The task is to find the biaxial strain in the (0001) plane that gives Ga2InP3 (P3m1) a mean nearest-neighbour distance of 2.371 Å within 0.001 Å. Each run is a PBEsol calculation in VASP. Calculations can only be done at -2.25, -1.5, -0.75 and 0 %.

I started at -2.25 %, which gives 2.366 Å. So far the value is too low. The next setting follows from the fact that stretching a crystal usually moves its atoms apart, which points to -0.75 %. Its result is 2.375 Å. A linear estimate from the last two points puts the target near -1.42 %. The closest setting that can be run is -1.5 %, and it gives 2.371 Å. That is within the tolerance, so the search stops here.